For Sr2TiO4 (I4/mmm), the pressure is sought at which the volume per atom comes to 13.738 Å³, with a tolerance of 0.040 Å³. Each run uses CHGNet 0.3.0 as implemented in the chgnet package. The available runs are restricted to the settings 0, 2, 4, 6 and 8 GPa.

At 0 GPa, the first run yields 13.976 Å³. The last value was too high. Because pressure lowers the volume per atom, the search continued at 4 GPa, where the value is 13.536 Å³. A straight line through the last two runs reaches the target at about 2.2 GPa. The nearest available setting is 2 GPa, which gives 13.739 Å³. With this result the target of 13.738 Å³ is met within the tolerance, and the search ends.